### Target mean nearest-neighbour distance for NbO2 (I4_1/amd): search over biaxial strain in the (001) plane

The aim is to find the biaxial strain in the (001) plane at which NbO2 (I4_1/amd) has a mean nearest-neighbour distance of 2.0501 Å, to within 0.0060 Å. Calculations use PBE in CP2K. The available runs cover -3, -1.5, 0, +1.5 and +3 % and no other settings.

The search begins at 0 %, which gives 2.0202 Å. So far the result is too low. It is known that stretching a crystal usually moves its atoms apart. This points to +1.5 % as the next setting, which yields 2.0506 Å.

The result is close enough to 2.0501 Å, and no further runs are needed. The runs suggest that exactly 2.0501 Å corresponds to about +1.48 %.